**The transverse strain of GaInTeS (Pmn2_1) as a function of strain along [100] under uniaxial stress**

The aim is the strain along [100] under uniaxial stress that brings the transverse strain of GaInTeS (Pmn2_1) to -1.426 % within 0.100 %. The calculations use PET-OMAD-S in UPET. Calculations are available only at -3, -1.5, +1.5 and +3 %.

The first run, at +1.5 %, gives -0.683 %. It is known that a crystal that is stretched in one direction usually shrinks across it. As the result was too high, the search moved to +3 % and obtained -1.371 %. The result meets the target of -1.426 % within the tolerance, ending the search after two runs.